Task: find the biaxial strain in the (001) plane at which ZrHf3O8 (P-4m2) has a band gap of 5.091 eV (tolerance 0.008 eV). Method: r2SCAN, in VASP 6.6.1. Restriction: the setting is limited to -3, -2, -1 and 0 %.

The first run is at 0 % and gives 4.954 eV.
The starting setting was at one end of the range, and it fell short. Hence only settings on the opposite side are left, and -1 % is tried next, giving 5.030 eV.
The last two runs, joined by a straight line, put the target near -1.8 %. Run at -2 %, the closest available: 5.092 eV.
This is within the tolerance, and the search ends.